The task is to find which of 8 crystals of space group I-42d has a maximum atomic spin moment of 2.20 μB, to within 0.08 μB. The maximum atomic spin moment is calculated for one candidate at a time with PBE in VASP 6.6.1.

The mean nearest-neighbour distance of each candidate is known from earlier calculations and is listed below.

```
candidate  mean nearest-neighbour distance (Å)
VS2                                       2.21
MnCdTe2                                   2.77
KNiO2                                     2.07
KMnO2                                     2.11
NaCrN2                                    1.96
KCoO2                                     2.07
CoCl2                                     2.26
CrS2                                      2.18
```

Earlier results for crystals of space group I-42d show that those with a larger mean nearest-neighbour distance mostly have a larger maximum atomic spin moment. This guides the choice of candidates.

First candidate: MnCdTe2, giving a maximum atomic spin moment of 4.27 μB. The value exceeds the target. We therefore moved to CoCl2, whose mean nearest-neighbour distance is smaller at 2.26 Å, and obtained 2.46 μB. The last two results, joined by a straight line, point to a mean nearest-neighbour distance of about 2.19 Å. CrS2, with 2.18 Å, is the closest remaining candidate and gives 2.14 μB. That matches the target of 2.20 μB, so this is the crystal being looked for.